### A wanted elastic constant C44 among crystals of space group Pm-3m

The aim is to find, among 12 crystals of space group Pm-3m, one with an elastic constant C44 of 184 GPa, to within 5 GPa. Candidates are calculated one after another with PBE, using VASP. The table below collects the volume per atom for every candidate, as found in earlier calculations.

<table>
<tr><th>candidate</th><th>volume per atom (Å³)</th></tr>
<tr><td>Zr4CN3</td><td>12.4</td></tr>
<tr><td>Hf4CN3</td><td>11.9</td></tr>
<tr><td>Fe3HgC</td><td>12.1</td></tr>
<tr><td>Ca3GeP</td><td>31.3</td></tr>
<tr><td>Sc3InB</td><td>20.6</td></tr>
<tr><td>Ti4CN3</td><td>9.7</td></tr>
<tr><td>Ca3AsN</td><td>21.7</td></tr>
<tr><td>K8Te3Se</td><td>44.6</td></tr>
<tr><td>Sc3PbB</td><td>20.6</td></tr>
<tr><td>Ca3SbN</td><td>23.1</td></tr>
<tr><td>CeB6</td><td>10.0</td></tr>
<tr><td>LiNi3C</td><td>10.6</td></tr>
</table>

Earlier results for crystals of space group Pm-3m show that those with a larger volume per atom mostly have a lower elastic constant C44. This guides the choice of the next candidate.

The search begins with Ca3GeP, whose elastic constant C44 is 16 GPa.

That is below the target, so the next candidate has a smaller volume per atom: Ti4CN3, at 9.7 Å³. It gives 183 GPa.

So this crystal meets the target 184 GPa, and no further candidates need to be checked.